MACE-MPA-0 calculations in MACE are used to find at which pressure the lattice parameter a of TaGaNi3Cu3 (Pmmm) equals 3.61 Å, within 0.01 Å. The accessible settings are limited to 0, 4, 8 and 12 GPa, and no intermediate values can be run.

Starting at 0 GPa, the result is 3.64 Å.

Physically, pressure usually shortens the lattice parameters. The value so far being too high, the next run uses 8 GPa and produces 3.59 Å.

Next, a linear estimate through the last two runs gives about 4.8 GPa, so the run is made at 4 GPa, the nearest available. It gives 3.61 Å.

This meets the target of 3.61 Å within the tolerance, and no further runs are needed after three runs.